The aim is to find, among 12 crystals that contain niobium, one whose Debye temperature is 587.3 K within 10.0 K. Candidates are done one at a time, with PET-OMAD-S in UPET. The mean nearest-neighbour distance of each candidate is known from earlier calculations. The table lists it.

```
candidate,mean nearest-neighbour distance (Å)
Ta2NbN3 (R32),2.2109
LiNbO3 (P4/mbm),2.0464
NbW2Mo (C2/m),2.7372
Rb2NbVO6 (Fm-3m),2.0964
Hf5NbAl2C4 (P3m1),2.3444
HfNb2MoAs4 (Pmm2),2.6010
Ta4Nb2AsPC4 (Cm),2.1966
NbWSi2Ge2 (Amm2),2.6596
Nb4CN3 (P4/mmm),2.1821
HfTa2NbC4 (P2/m),2.2267
NbVMo2 (P2/m),2.6692
NbV3SiC3 (Immm),2.0853
```

In crystals that contain niobium, mean nearest-neighbour distance and Debye temperature mostly move in opposite directions, according to earlier results. So a larger mean nearest-neighbour distance points to a lower Debye temperature. This guides the choice. The search starts with NbWSi2Ge2. The result is 509.8 K. The result lies below the target. Next is HfNb2MoAs4, with a smaller mean nearest-neighbour distance of 2.6010 Å. It gives 400.5 K. This is a step away from the target, contrary to the rule of thumb. The mean nearest-neighbour distance of HfNb2MoAs4 did not predict it well. The search continues. Being below the target, the result points to a smaller mean nearest-neighbour distance. For HfTa2NbC4 (mean nearest-neighbour distance 2.2267 Å), the calculation gave 524.5 K. That is too low. The next candidate has a smaller mean nearest-neighbour distance. It is Rb2NbVO6, at 2.0964 Å, and it gives 652.9 K. A straight line through the last two results puts the target at a mean nearest-neighbour distance of about 2.1630 Å. Of the candidates left, Nb4CN3 is closest, at 2.1821 Å. It gives 642.1 K. That is too high. The next candidate has a larger mean nearest-neighbour distance. It is Ta2NbN3, at 2.2109 Å, and it gives 586.0 K. This crystal matches the target. The search ends after six runs.